We look for the crystal among 15 crystals that contain silicon whose effective hole mass is 2.281 mₑ, within 0.080 mₑ, and calculate the effective hole mass of one candidate at a time with PBE in GPAW 26.7.0. The crystal structures rest on a relaxation with PBEsol, carried out before the present calculations.

For each candidate, earlier calculations already provide the band gap. The following table summarises these values.

| candidate | structure | band gap (eV) |
|---|---|---|
| Si3SnO8 | Immm | 3.348 |
| SiGe2SnO8 | Imm2 | 1.812 |
| HfZn2SiO6 | R3 | 3.544 |
| HfSi4C5 | I-4 | 1.804 |
| HfSi2SnO8 | I-4m2 | 2.984 |
| SiS2 | C2 | 2.227 |
| Si6GeSn3C2 | P3 | 0.604 |
| Si3SnC4 | Amm2 | 0.854 |
| TiSiC2 | P6_3mc | 1.001 |
| SiGeSn2O8 | P2/m | 1.510 |
| SiAsPO7 | P2_1 | 3.243 |
| Mg2SiGeN4 | P2_1 | 3.510 |
| MgZnSi2O6 | R3 | 4.639 |
| Si2As3PO14 | P1 | 2.791 |
| Si5SnC6 | R3 | 2.363 |

Earlier results for crystals that contain silicon show that those with a larger band gap mostly have a larger effective hole mass, and this guides the choice of the next candidate.

First in line is Si3SnC4, with a calculated effective hole mass of 0.460 mₑ. Since the value is too low, the search moves to Mg2SiGeN4, whose band gap is larger at 3.510 eV. Its result is 1.614 mₑ. The result falls short of the target. We turn to a crystal with a larger band gap, MgZnSi2O6 with 4.639 eV, and obtain 2.229 mₑ. The search therefore ends with this crystal, after three runs.